# Which of the crystals of four elements has the wanted density

The question is which of 9 crystals of four elements has a density of 4.2 g/cm³, within 0.1 g/cm³. The density is calculated for one candidate at a time, with r2SCAN+D4 in VASP.

The table below lists the mean atomic mass of each candidate. These values are already known.

```
candidate    structure  mean atomic mass (u)
Be4CdSe2S3         R3m                 40.26
GaB2PN2           P3m1                 25.06
Mg2Cd2TeS3        Pmmm                 62.15
Hg3Bi2S2Cl8       C2/m                 91.16
Al2GaInSb4       P-4m2                 90.69
AlInAsP           Pmm2                 61.92
AuSbPBr           P3m1                107.40
GaSbTe2Se          R3m                105.13
Au5PS4Cl2           Cm                101.25
```

For crystals of four elements, earlier results link mean atomic mass and density. When the mean atomic mass is higher, the density is mostly higher as well. This guides the search.

First, GaSbTe2Se is calculated. Its density is 6.2 g/cm³. The value lies above the target. So the next candidate should have a lower mean atomic mass. We take AlInAsP, whose mean atomic mass is 61.92 u. The result is 4.3 g/cm³. This is within the tolerance of the target. This crystal is the one we were looking for.